### Search over thickness of a film with (100) faces for a target minimum direct gap in Al2In2S5O (C2)

This section determines the thickness of a film with (100) faces at which Al2In2S5O (C2) has a minimum direct gap of 0.968 eV, within 0.006 eV, using PBE in CP2K 2026.2. All calculations use structures relaxed beforehand with PBEsol. Calculations can only be run at 4.5, 9.1, 13.6 and 18.1 Å.

Starting at 18.1 Å, the calculation yields 0.921 eV. A value that is too low, from a first run at an extreme setting, leaves settings on one side only. Next in line was 9.1 Å, which gave 0.984 eV. Since the results at 9.1 Å and 18.1 Å bracket the target, 13.6 Å is tried next and gives 0.969 eV. This lies within the tolerance, and the search ends here.